## Finding the biaxial strain in the (100) plane that gives Sr2TiNbO6 (P4/mmm) a chosen mean nearest-neighbour distance

For Sr2TiNbO6 (P4/mmm), the biaxial strain in the (100) plane is varied until the mean nearest-neighbour distance reaches 2.1457 Å within 0.0030 Å, with each run calculated by CHGNet 0.3.0 in the chgnet package. At settings other than -0.8, 0, +0.8 and +1.6 %, no runs could be done.

The search begins at 0 %, and the result there is 2.1511 Å. Up to this point the value was too high. It is known that stretching a crystal usually moves its atoms apart, so the search moved to -0.8 % and obtained 2.1385 Å. The search ended without a match. Between the adjacent settings -0.8 % and 0 % the result passes 2.1457 Å, but neither setting is within the tolerance. The best is 0 %, with 2.1511 Å, and a straight line between the two points reaches the target at about -0.34 %.